The question to be answered is which of 13 point defects in crystals that contain nitrogen has a change in volume per atom of 0.40 %, within 0.10 %. The change in volume per atom is calculated for one candidate at a time with PBEsol in VASP.

The distance to the site's neighbours of each candidate is known from earlier calculations and is listed in the table below.

| candidate | crystal structure | defect | mean distance to neighbours (Å) |
|---|---|---|---|
| W2MoN3 | P-62c | Sn-doped, cell of 36 atoms | 2.39 |
| TaN | WC type | 25% O | 2.24 |
| HfTi3N4 | Pmmm | 6.25% P | 2.34 |
| AlGa5N6 | P3m1 | 20% Si | 1.86 |
| B6P5N | Cm | 20% S | 2.00 |
| Hf2CN | P4/mmm | 25% B | 2.30 |
| YGa4InN6 | P3m1 | C-doped, cell of 36 atoms | 2.05 |
| ScIn3N4 | Pm | Hf-doped, cell of 32 atoms | 2.06 |
| Al3AsPN | Imm2 | Sn-doped, cell of 30 atoms | 2.51 |
| Zr2Hf2CN3 | P3m1 | Sn-doped, cell of 32 atoms | 2.32 |
| Sc3Al2N5 | R-3m | 16.7% Zn | 2.21 |
| Ti3Nb2N5 | C2/m | O-doped, cell of 30 atoms | 2.26 |
| Ga2InN3 | P3m1 | Sn-doped, cell of 36 atoms | 2.05 |

Earlier results for point defects in crystals that contain nitrogen show that those with a larger distance to the site's neighbours mostly have a larger change in volume per atom. This is used to guide the choice of the next candidate. The search is begun with Sn-doped Zr2Hf2CN3, for which 0.76 % is obtained. Since the result exceeds the target, the next candidate should have a smaller distance to the site's neighbours. O-doped Ti3Nb2N5 is chosen (2.26 Å), and 0.39 % is obtained. This crystal is therefore the one sought, and the search is ended.